The aim is to find, among 11 crystals that contain cobalt, one with a longitudinal speed of sound of 4.50 km/s, to within 0.08 km/s. The longitudinal speed of sound is calculated with PET-OMat-S in UPET, one candidate at a time.

The table gives the known mean atomic mass for every candidate.

```
candidate             mean atomic mass (u)
Li3Co2NiO6 (C2/m)                     24.4
Fe2CoNiPd2 (Amm2)                     73.7
TiNbCoSi2 (I-4m2)                     51.2
Fe5Co3Pd2 (P4/mmm)                    66.9
Co2NiTe4 (spinel)                     98.1
FeCo2Ni (Pmmm)                        58.1
Mn4Co3Pt (P4/mmm)                     74.0
AlGaCo2 (Heusler)                     53.6
VCoSn (half-Heusler)                  76.2
Al9CdCoMo (P-6m2)                     42.5
CoNiCuMo (I-4m2)                      69.3
```

For crystals that contain cobalt, earlier data link a higher mean atomic mass to a lower longitudinal speed of sound in most cases, and this steers the selection. A first calculation, for TiNbCoSi2, gives 6.69 km/s. The last result is too high, so a crystal with a higher mean atomic mass comes next: Co2NiTe4, at 98.1 u. It gives 4.07 km/s. The result falls short, so a lower mean atomic mass is tried: VCoSn, at 76.2 u, gives 5.06 km/s. Search closed without a match. On the results so far and the rule guiding the search, the wanted crystal should have a mean atomic mass between 76.2 u and 98.1 u, but none of the untried candidates falls within that range. The nearest result was that of Co2NiTe4, at 4.07 km/s.